Among 8 crystals of space group P6/mmm, one was sought with a density of 6.31 g/cm³, within 0.10 g/cm³. The LDA calculations, run in CP2K, took one candidate at a time.

The known mean atomic mass of the candidates is shown in the following table.

```json
[
  {"candidate": "KAl9Co2", "mean atomic mass (u)": 33.32},
  {"candidate": "Si2Sn", "mean atomic mass (u)": 58.29},
  {"candidate": "KIn9Ni2", "mean atomic mass (u)": 99.16},
  {"candidate": "KGa9Co2", "mean atomic mass (u)": 65.37},
  {"candidate": "CaZn5", "mean atomic mass (u)": 61.16},
  {"candidate": "Zn", "mean atomic mass (u)": 65.38},
  {"candidate": "KBi4IO6", "mean atomic mass (u)": 91.49},
  {"candidate": "KIn9Co2", "mean atomic mass (u)": 99.20}
]
```

For crystals of space group P6/mmm, earlier results suggested that a higher mean atomic mass usually meant a higher density, so the search followed that lead.

Si2Sn was calculated first. Its density came to 5.02 g/cm³. The value was too low, pointing to a higher mean atomic mass. The next candidate, Zn with 65.38 u, gave 7.75 g/cm³. A straight line through the last two results put the target at a mean atomic mass of about 61.64 u. Of the remaining candidates, CaZn5 came nearest, with 61.16 u, and it gave 6.30 g/cm³. The match was close enough to 6.31 g/cm³, and the search among the crystals ended with this one.